Which of 15 crystals that contain arsenic has a shear modulus of 28 GPa, within 1 GPa? We calculated the shear modulus with MACE-MPA-0 in MACE 0.3.16, one candidate at a time. For each candidate, the formation energy is known from earlier calculations, as shown in the following table.

```
candidate    structure  formation energy (eV/atom)
BaNi2AsP          P4mm                      -0.653
Al2AsP            R-3m                      -0.283
LiCrAsCl          P3m1                      -0.668
SrCo2AsP        P4/mmm                      -0.736
In7As6P            R3m                      -0.242
Nb2AsP            Imm2                      -0.812
AlGa4In3As8        R3m                      -0.301
AlIn2As3            Cm                      -0.306
ZnPbAsP           P3m1                       0.028
Mn2Cu2SbAs        P4mm                       0.039
Ga3In3AsP5          Cm                      -0.283
AlIn3SbAs2P         Pm                      -0.246
SrVNiAs2         I-4m2                      -0.702
Ca4BiAsO          I4mm                      -1.655
Fe3NiAsP        Pmn2_1                      -0.306
```

Earlier results for crystals that contain arsenic show that those with a higher formation energy mostly have a lower shear modulus. We used this to guide the choice.

1. We began with AlIn3SbAs2P, which gives 23 GPa.
2. The value is too low. The next candidate, AlIn2As3, has a lower formation energy of -0.306 eV/atom and gives 24 GPa.
3. The result falls short of the target. LiCrAsCl, with its lower formation energy of -0.668 eV/atom, gives 18 GPa.
4. LiCrAsCl does not follow the rule of thumb, since its result lies further from the target. The formation energy is not the only factor. To raise the result, we chose Nb2AsP, whose formation energy is lower (-0.812 eV/atom). This gives 100 GPa.
5. The linear estimate for the formation energy is -0.686 eV/atom. Among those left, SrVNiAs2 is closest, at -0.702 eV/atom. Its value is 28 GPa.

This is the crystal that was sought.